Screening crystals of space group P-3m1 for a target Young's modulus

We are given 14 crystals of space group P-3m1 and wish to find one whose Young's modulus lies within 9.0 GPa of 108.5 GPa. The Young's modulus is computed for a single candidate at a time, with LDA in VASP.

We begin with the mean nearest-neighbour distance of each candidate, known from previous calculations and set out below.

```
candidate,mean nearest-neighbour distance (Å)
CoAgSb2,2.5957
Sc2VN3,2.1255
Mg2ZnO3,2.0826
BaCa2Bi2,3.2281
Ba2TiNbS6,2.6020
K2PdC2,2.0640
Y3Mg2Tl,3.1311
MgBe2As2,2.3632
LiAuSn2,2.6968
Ca2MgO3,2.2487
CaBe2As2,2.4114
BaCa2As2,2.9933
Si2SeS3,2.3228
MgBe2P2,2.2738
```

We are guided by earlier results for crystals of space group P-3m1: within this group, a larger mean nearest-neighbour distance mostly goes with a lower Young's modulus.

1. We begin with Ba2TiNbS6, and its Young's modulus is found to be 43.0 GPa.
2. That is too low, so we turn to a crystal with a smaller mean nearest-neighbour distance: CaBe2As2, whose mean nearest-neighbour distance is 2.4114 Å. It gives 127.5 GPa.
3. To bring the value down, we move to CoAgSb2, whose mean nearest-neighbour distance of 2.5957 Å is larger. Its result is 106.2 GPa.

This is the crystal that meets the target of 108.5 GPa, and we stop after three runs.